This search looks for the biaxial strain in the (001) plane that gives Ge4Se3S (Pm) a density of 5.122 g/cm³, within 0.010 g/cm³. All runs use rev-vdW-DF2 in VASP. Only a fixed set of settings is available for runs, namely -2.4, -1.6, -0.8 and 0 %.

At 0 %, the first calculation gives 5.056 g/cm³. Given that stretching a crystal usually lowers its density, and with the last value too low, the search moves on to -1.6 %. That run gives 5.194 g/cm³. A linear estimate from the last two runs gives about -0.77 %. The nearest setting we can use is -0.8 %, and it gives 5.124 g/cm³. This falls inside the tolerance, so the search is finished.